Question: at which share of Si replaced by Ge does the lattice parameter b of TiTaSi4 (Amm2) reach 3.57 Å, within 0.01 Å? The answer is obtained from PET-MAD-S 1.6 calculations in UPET 0.3.1. Calculations are available only at 0, 5, 12.5 and 25 %.

An initial calculation at 0 % gives 3.53 Å.

The value from the first run, taken at the outermost setting, was too low. This left one side of the range open, and 5 % was tried next, with the result 3.54 Å.

By a linear estimate from the two latest runs, the target lies at about 20.0 %. The run is made at 25 %, the nearest possible setting, and gives 3.57 Å.

This is within the tolerance of the target, and the search ends.